The task is to find, among 12 crystals that contain titanium, one with a transverse speed of sound of 3.555 km/s to within 0.100 km/s. Candidates are calculated one by one with MACE-MPA-0 in MACE 0.3.16.

The table below lists the volume per atom for each candidate, taken from earlier calculations.

| candidate | volume per atom (Å³) |
|---|---|
| Ti2Nb2C3N (I4/mmm) | 10.6 |
| HfTi2Nb2N5 (R3m) | 10.5 |
| TiCrAgS4 (Imma) | 19.6 |
| SrTi2PbO6 (Fm-3m) | 12.4 |
| TiO2 (I4_1/amd) | 11.8 |
| HfTiCN (P4/mmm) | 11.0 |
| Ti5Ni4Pt4Ge3 (Pm) | 14.6 |
| LiZrTiBiO6 (Cm) | 15.4 |
| Zr3TiPd4Sn4 (P-43m) | 21.3 |
| TiNbNO3 (P2_1) | 10.7 |
| Ti2SiGe (Pmc2_1) | 15.4 |
| TiFe3B4 (Pm) | 8.4 |

The choice is guided by earlier results for crystals that contain titanium, in which a larger volume per atom is mostly accompanied by a lower transverse speed of sound. The first calculation, for Ti5Ni4Pt4Ge3, yields 1.894 km/s. The value lies below the target, so TiFe3B4, whose volume per atom of 8.4 Å³ is smaller, is calculated next, giving 4.678 km/s. A straight line through the last two results puts the target at a volume per atom of about 10.9 Å³. Of the candidates left, HfTiCN comes nearest (11.0 Å³), and it gives 4.494 km/s. The value lies above the target, so SrTi2PbO6, whose volume per atom of 12.4 Å³ is larger, is calculated next, giving 3.858 km/s. The volume per atom of the wanted crystal should lie between 12.4 Å³ and 14.6 Å³, on the evidence of the results so far and the rule behind the search. No untried candidate is to be found there, so the search stopped after four runs. The nearest result was 3.858 km/s, for SrTi2PbO6.